Goal of this workflow: among 12 crystals of space group P6_3/mmc, find one whose maximum zone-centre phonon frequency without LO shift is within 30.00 cm⁻¹ of 695.97 cm⁻¹. The candidates are calculated one at a time in VASP at the rev-vdW-DF2 level. Each candidate's mean nearest-neighbour distance is known from previous calculations and is listed below.

```
candidate	mean nearest-neighbour distance (Å)
BSb	2.16
GeC	1.87
SnS2	2.64
CrSe2	2.42
Si	2.36
HfS2	2.56
SiC	1.79
BP	1.85
SnC	2.07
WSe2	2.55
WS2	2.42
InS	2.54
```

The search draws on a trend seen in earlier results for crystals of space group P6_3/mmc: a larger mean nearest-neighbour distance mostly comes with a lower maximum zone-centre phonon frequency without LO shift.

To begin, we calculate InS and obtain 285.09 cm⁻¹. Since we fell short, the next choice is SnC, with a smaller mean nearest-neighbour distance of 2.07 Å. Its result is 700.62 cm⁻¹. That matches 695.97 cm⁻¹ within the tolerance, so this crystal is the one, found after two runs.